This search asks which biaxial strain in the (001) plane gives SiGe3 (P2_1/m) a maximum zone-centre phonon frequency without LO shift of 457 cm⁻¹, to within 2 cm⁻¹. Each step is a PBEsol calculation in GPAW 26.7.0. Each candidate setting must come from this list: -2, -1, 0, +1 and +2 %.

A first calculation at +1 % yields 453 cm⁻¹. The value falls short, but a single point gives no direction. A second run at +2 % yields 443 cm⁻¹. The result moved away from the target, so we go the other way, to 0 %, which returns 463 cm⁻¹. The target of 457 cm⁻¹ falls in the gap between neighbouring settings 0 % and +1 %, and both results miss it by more than the tolerance. The search therefore settles on the nearer one, +1 %, with 453 cm⁻¹, and notes that a straight line between the two results meets the target at about +0.6 %.